The aim is to find the biaxial strain in the (100) plane at which Si14GePb (P-42m) has a strain normal to the plane of -1.2 % within 0.2 %, using PBEsol calculations in VASP 6.6.1. Runs are available only at -2, -1, +1 and +2 %.

A first calculation at -1 % yields 0.9 %. The current value is too high, and a crystal that is stretched in a plane usually gets thinner across it. This points to +2 % as the next setting. It gives -1.7 %. A straight line through the last two runs reaches the target at about +1.4 %. The nearest available setting, +1 %, gives -0.9 %. Neither +1 % nor +2 % gives a result within the tolerance, although the target of -1.2 % falls between them. These are neighbouring settings, so no other choice remains. The closest result is -0.9 %, for +1 %, and a straight line between the two points reaches the target at about +1.4 %.